Using VASP 6.6.1 with rev-vdW-DF2, we looked for the pressure at which ZrWSeS3 (P3m1) attains a density of 6.3 g/cm³, accepting results within 0.1 g/cm³. Runs are available at 0, 2, 4 and 6 GPa and at no other settings.

Beginning at 0 GPa, we find 6.0 g/cm³.

The value so far is too low. Since pressure raises the density, the next run moved to 2 GPa, which gave 6.3 g/cm³.

This is within the tolerance of the target value, so the search ends here after two runs.